Finding the strain along [001] under uniaxial stress that gives BaNa3LuSe4 (P-43m) a chosen volume per atom

Our target is a volume per atom of 32.60 Å³ for BaNa3LuSe4 (P-43m), with a tolerance of 0.01 Å³. The setting we vary is the strain along [001] under uniaxial stress, and each run uses PBEsol in VASP. The workflow can run calculations only at 0, +0.5, +1 and +1.5 %.

Our first setting is +1 %. The result is 32.65 Å³.

So far the result is too high, and stretching a crystal usually gives it more volume. The search therefore moves to 0 %, on the side that corrects this, and obtains 32.57 Å³.

A straight line through the last two runs reaches the target at about +0.38 %. The nearest setting available is +0.5 %, which gives 32.61 Å³.

With that, the target is reached within the tolerance and the workflow stops.

The table below lists every run described above, in the order in which it was made.

| strain (%) | volume per atom (Å³) |
|---|---|
| 1 | 32.65 |
| 0 | 32.57 |
| 0.5 | 32.61 |